Finding the biaxial strain in the (001) plane that gives Fe2Ni3Pt3 (P4mm) the wanted density

We look for the biaxial strain in the (001) plane that brings the density of Fe2Ni3Pt3 (P4mm) to 14.617 g/cm³, to within 0.020 g/cm³, calculating with PBEsol in VASP. Calculations were possible only at -2, -1, 0, +1 and +2 %.

The first run, at 0 %, gives 14.415 g/cm³. The value so far is too low. Since stretching a crystal usually lowers its density, the next setting should lie on the side that corrects this, so we try -1 %, which gives 14.516 g/cm³. From the last two runs, a linear estimate gives about -2.0 %. We take the nearest available setting, -2 %, and obtain 14.626 g/cm³. That is close enough to the target of 14.617 g/cm³, and the search stops after three runs.

The table below lists all the runs described above, in the order in which they were made.

```
strain (%)  density (g/cm³)
0                    14.415
-1                   14.516
-2                   14.626
```